The task in this exercise is to find the biaxial strain in the (100) plane that brings the density of HfSn3O8 (Cmmm) to 7.74 g/cm³, to within 0.01 g/cm³, using PBEsol as implemented in VASP. Calculations are available only at the following settings: -2.25, -1.5, -0.75 and 0 %.

A first calculation at 0 % returns 7.47 g/cm³.

Physics tells us that stretching a crystal usually lowers its density. With the current value too low, the search moves to -1.5 %, which gives 7.65 g/cm³.

The linear estimate from the last two runs is about -2.25 %. Taking the nearest setting, -2.25 %, we find 7.74 g/cm³.

Here the result meets the target within the tolerance, and the search is complete after three runs.